**Thickness of a hydrogen-capped film with (110) faces required for a given band gap of SiGe2Sn (I-42d)**

At what thickness of a hydrogen-capped film with (110) faces does the band gap of SiGe2Sn (I-42d) equal 1.388 eV to within 0.050 eV? This is determined by PBEsol calculations in SIESTA. Runs can be performed at 4.1, 6.2, 8.2 and 10.3 Å, and at no other setting.

Run 1: at 10.3 Å, result 0.977 eV.

With 6.2 Å, the next run gives 1.396 eV. This setting was chosen because the first run, made at the outermost available setting, gave a value below the target, which leaves settings on one side only.

The deviation from 1.388 eV is within the tolerance. The search is complete after two runs.